The question here is which biaxial strain in the (11-20) plane brings the density of TaSi2C3 (P3m1) to 6.425 g/cm³, within 0.006 g/cm³. We answer it with MACE-MPA-0 calculations in MACE 0.3.16. Only -0.5, 0, +0.5 and +1 % are available as settings for the runs.

At 0 %, the first calculation comes out at 6.380 g/cm³.

The value so far is too low. Since stretching a crystal usually lowers its density, the next setting to try is -0.5 %, which gives 6.421 g/cm³. This meets the target of 6.425 g/cm³ within the tolerance, so no further runs are needed. In all, the search took two runs.